# Determination of the volume per atom that sets the pressure of GaSb (zinc blende)

The aim is to find the volume per atom at which GaSb (zinc blende) has a pressure of 3.8 GPa, within 0.4 GPa. The pressure is calculated with revPBE in VASP 6.6.1. The available settings are restricted to 27.48, 28.052, 29.198 and 30.342 Å³.

Starting point: 28.052 Å³, with a result of 4.7 GPa. So far the result is too high. It is known that a smaller volume means a higher pressure. The next setting is therefore 30.342 Å³, and it yields 0.6 GPa. The runs at 28.052 Å³ and 30.342 Å³ lie on either side of the target. A run at 29.198 Å³, between them, yields 2.5 GPa. Final state of the search: no setting within the tolerance. The results for the neighbouring settings 28.052 Å³ and 29.198 Å³ enclose 3.8 GPa. Of the two, 28.052 Å³ comes closest, at 4.7 GPa. The straight-line estimate for reaching the target is about 28.52 Å³.

The following table records each run in the sequence in which it was performed.

```
volume per atom (Å³)  pressure (GPa)
28.052                           4.7
30.342                           0.6
29.198                           2.5
```